**Al3SbAs2 (P3m1): band gap against shear strain between [11-20] and [1-100]**

Runs in VASP 6.6.1 with PBE are used to find the shear strain between [11-20] and [1-100] at which the band gap of Al3SbAs2 (P3m1) comes to 0.57 eV, to within 0.02 eV. The choice is restricted to 0, +2.25, +4.5 and +6.75 %.

Starting at +4.5 %, the value comes out at 0.37 eV. This falls short, but a single run gives no direction. A second run, at +2.25 %, gives 0.48 eV. On a linear estimate the target lies at about +0.4 %. The nearest setting that can be used is 0 %. It gives 0.58 eV. That is within the tolerance, so the search ends here.